Linear thermal expansion coefficient at 300 K of MgF2 (rutile) as a function of share of Mg replaced by Zn

For MgF2 (rutile), the share of Mg replaced by Zn is sought at which the linear thermal expansion coefficient at 300 K equals 8.8 ×10⁻⁶/K to within 0.1 ×10⁻⁶/K. The runs are done with PBEsol in VASP. The available settings are limited to 0, 25, 50, 75 and 100 %.

Starting at 25 % gives a value of 9.5 ×10⁻⁶/K. This is too high, and one run does not show which way to go. A second run at 0 % gives 10.0 ×10⁻⁶/K. By a straight line through the two latest values, the target lies at about 60 %. At 50 %, the nearest setting, the result is 8.8 ×10⁻⁶/K. This meets the target of 8.8 ×10⁻⁶/K within the tolerance, and the search stops after three runs.